Which of the crystals of the WC type has the target Fermi velocity?

Which of 11 crystals of the WC type has a Fermi velocity of 3.74 ×10⁵ m/s, within 0.20 ×10⁵ m/s? We calculate the Fermi velocity one candidate at a time with AM05 in VASP. The table below lists the mean nearest-neighbour distance for each candidate, taken from earlier calculations.

| candidate | mean nearest-neighbour distance (Å) |
|---|---|
| PtRu | 2.69 |
| TiAl | 2.84 |
| MoC | 2.18 |
| SiC | 2.08 |
| GaN | 2.15 |
| CrN | 2.00 |
| MoP | 2.43 |
| MoN | 2.16 |
| NiPd | 2.59 |
| CoPd | 2.59 |
| AlCu | 2.57 |

Among crystals of the WC type, a larger mean nearest-neighbour distance has mostly gone with a lower Fermi velocity in earlier results. We use that to guide the choice. First up is TiAl, with a Fermi velocity of 3.02 ×10⁵ m/s. Below the target. PtRu has a smaller mean nearest-neighbour distance, 2.69 Å, and gives 3.67 ×10⁵ m/s. This is the crystal we were looking for, so the search stops here.